This memo describes a search for the biaxial strain in the (001) plane at which Zn3SO2 (Cmc2_1) has a density of 4.852 g/cm³, within 0.004 g/cm³. Each run is a calculation with PBE in VASP 6.6.1. Calculations can be run only at the following settings: 0, +0.5, +1 and +1.5 %.

At 0 %, the first calculation gives 4.936 g/cm³. So far the result is too high. It is known that stretching a crystal usually lowers its density, and this points to +0.5 % as the next setting. That run gives 4.907 g/cm³. A linear estimate from the last two runs puts the target at about +1.45 %. We run the nearest available setting, +1.5 %, and get 4.852 g/cm³. That is within the accepted range of the target, so the search finishes here.